## Finding the strain along [001] under uniaxial stress that gives HfCrFe2 (P4/mmm) the wanted Fermi velocity

Using PBEsol in VASP, we look for the strain along [001] under uniaxial stress at which the Fermi velocity of HfCrFe2 (P4/mmm) equals 1.98 ×10⁵ m/s to within 0.01 ×10⁵ m/s. Keep in mind that calculations are available only at -3.6, -2.4, -1.2 and 0 %, so the answer has to be one of these settings.

We start at 0 % and obtain 2.15 ×10⁵ m/s. Result of the first run, at an extreme setting: too high. Settings on one side are therefore excluded, and -2.4 % is run next. It gives 1.97 ×10⁵ m/s. That is within the tolerance, which ends the search after two runs. The exact target of 1.98 ×10⁵ m/s would lie at about -2.27 %, according to an interpolation between the runs.